### Biaxial strain in the (010) plane needed for a chosen band gap in Si5GeN8 (Pm)

At which biaxial strain in the (010) plane does the band gap of Si5GeN8 (Pm) reach 5.350 eV, within 0.030 eV? We answer this with HSE06+D3(BJ) calculations in VASP. The structures were relaxed beforehand with r2SCAN. The search is limited to -3, -2, -1 and 0 %. Runs at other settings are not possible.

A first calculation at 0 % returns 5.659 eV.

The first run used an end setting and gave a value that was too high. Only settings on one side remain. The next is -2 %, which gives 5.357 eV. This lies within the tolerance of the target. The search took two runs.